The goal is a band gap of 1.214 eV, within 0.030 eV, for HfGe2N4 (Pm), and the setting we vary is the biaxial strain in the (010) plane. All runs use PBEsol in GPAW 26.7.0. Because runs can only be done at 0, +1.5, +3 and +4.5 %, the question has to be settled at one of these settings.

A first run at 0 % comes out at 1.553 eV. The first run used the setting at the very end of the range, and its result came out too high. That leaves only the settings on one side of it, so the next run used +3 %, which gave 1.220 eV. This meets the tolerance, and the search is finished.